# Data on crystals of three elements: selection by minimum direct gap

Which of 13 crystals of three elements has a minimum direct gap of 3.827 eV, within 0.200 eV? The minimum direct gap is calculated for one candidate at a time, with AM05 in SIESTA. Earlier calculations provide the volume per atom of every candidate. The values are shown below.

```
candidate,structure,volume per atom (Å³)
ScGaO3,R3c,10.735
CsCu2I3,Cmcm,35.228
GaIn3P4,P-43m,24.441
HfSn3F10,Pmmm,13.338
KCuCl2,P4/mmm,23.536
PbTiO3,R3m,12.380
CaClF,P4/nmm,17.108
Li8SeS3,Pm-3m,16.284
ScTlSe2,R-3m,25.673
GaCuS2,I-42d,18.697
MgZnO2,R-3m,9.612
ZnCdTe2,R3m,31.829
ZnCO3,R-3c,9.386
```

In the earlier results for crystals of three elements, the minimum direct gap was mostly smaller for crystals whose volume per atom is larger. This trend guided the order in which candidates were examined.

For the first candidate, HfSn3F10, a value of 2.376 eV is found. With the result too low, ZnCO3 is taken next, as its volume per atom of 9.386 Å³ is smaller. It gives 4.785 eV. A straight line through the last two results puts the target at a volume per atom of about 10.958 Å³. Of the remaining candidates, ScGaO3 comes closest with 10.735 Å³, and it gives 3.786 eV. The target of 3.827 eV is matched within the tolerance by this crystal, and the search was closed after three runs.